### Search for a wanted minimum direct gap among films with (010) faces

We look for a crystal with a minimum direct gap of 1.051 eV, within 0.080 eV, among 11 films with (010) faces. Candidates are calculated one at a time with PBE, using GPAW 26.7.0. The table below lists the mean nearest-neighbour distance of every candidate, taken from earlier calculations.

| candidate | crystal structure | film | mean nearest-neighbour distance (Å) |
|---|---|---|---|
| Ga2Se3(010) | Cc | 12.0 Å | 2.401 |
| CuAsS(010) | Pnma | 5.7 Å | 2.222 |
| Si2N2O(010) | Cmc2_1 | 11.1 Å | 1.669 |
| Zn2BeTeS2(010) | Imm2 | 3.9 Å | 2.233 |
| ZnHg2Te3(010) | Imm2 | 13.8 Å | 2.728 |
| GeSe2(010) | Fdd2 | 10.1 Å | 2.405 |
| SnS(010) | Pnma | 6.0 Å | 2.508 |
| Zn4TeSeS2(010) | Cm | 4.0 Å | 2.333 |
| Au2S3(010) | Fdd2 | 10.8 Å | 2.351 |
| Al3AsP2(010) | Imm2 | 17.8 Å | 2.385 |
| Ge2BiSbTe5(010) | Cm | 6.2 Å | 2.794 |

Earlier results for films with (010) faces show that those with a larger mean nearest-neighbour distance mostly have a smaller minimum direct gap. This guides the choice of candidates.

The first candidate is Zn4TeSeS2(010), and its minimum direct gap comes out at 2.590 eV.

This is too high, so the next candidate has a larger mean nearest-neighbour distance: Ge2BiSbTe5(010), whose mean nearest-neighbour distance is 2.794 Å. It gives 0.861 eV.

From the last two results, a straight line reaches the target at a mean nearest-neighbour distance of roughly 2.743 Å. The remaining candidate closest to this is ZnHg2Te3(010), at 2.728 Å, and it gives 0.587 eV.

The result for ZnHg2Te3(010) moved away from the target, against the rule of thumb, so the mean nearest-neighbour distance does not settle the matter on its own. The search continues. Since the value is too low, the next choice is GeSe2(010), with a smaller mean nearest-neighbour distance of 2.405 Å. The result is 1.074 eV.

That value is close enough to 1.051 eV, so this crystal is the one sought, found after four runs.